Goal: find the biaxial strain in the (0001) plane at which the density of Ga2Ge2Te5 (P-3m1) reaches 6.360 g/cm³, within 0.010 g/cm³. Calculations with rev-vdW-DF2 in VASP answer this. Possible settings: -2, -1, 0, +1 and +2 % only.

First run at 0 % gives 6.268 g/cm³.

Stretching a crystal usually lowers its density. With the current value too low, that points to -1 %, which gives 6.335 g/cm³.

Right direction, but too short a step. Going further, to -2 %, gives 6.400 g/cm³.

No setting meets the target of 6.360 g/cm³. The results of -2 % and -1 %, neighbouring settings, lie on either side of it, but neither is within the tolerance. Closest is -1 %, with 6.335 g/cm³. A straight line between the two results reaches 6.360 g/cm³ at about -1.4 %.